**Steering the band gap of Ba2HfTiO6 (P4mm) with the biaxial strain in the (001) plane**

This search looks for the biaxial strain in the (001) plane that gives Ba2HfTiO6 (P4mm) a band gap of 2.90 eV, within 0.02 eV. Each run is a calculation with r2SCAN in VASP. Before these calculations, the structures had already been relaxed with PBEsol. The calculations could be run only at -3, -1.5, 0, +1.5 and +3 %.

We start at +3 %. The result is 2.71 eV. The first run sat at one end of the range of settings, and its result came out too low. That leaves settings on one side only. The next run, at +1.5 %, gives 2.80 eV. The last two runs define a straight line. It hits the target at roughly -0.2 %. At 0 %, the nearest setting, the value is 2.89 eV. That counts as a match for 2.90 eV. The search stops after three runs.